Search over share of P replaced by As for a target volume per atom of Ni2P (P-62m)

Calculations with MACE at the MACE-MPA-0 level are used to find the share of P replaced by As at which Ni2P (P-62m) has a volume per atom of 12.6 Å³ ± 0.1 Å³. No runs are provided outside the set 0, 33.3, 66.7 and 100 %.

The search starts at 33.3 %, which gives 11.6 Å³.

The result is too low. A second point at 100 % is needed to establish the direction. It gives 12.6 Å³.

With 12.6 Å³ at 100 %, the target of 12.6 Å³ is met after two runs.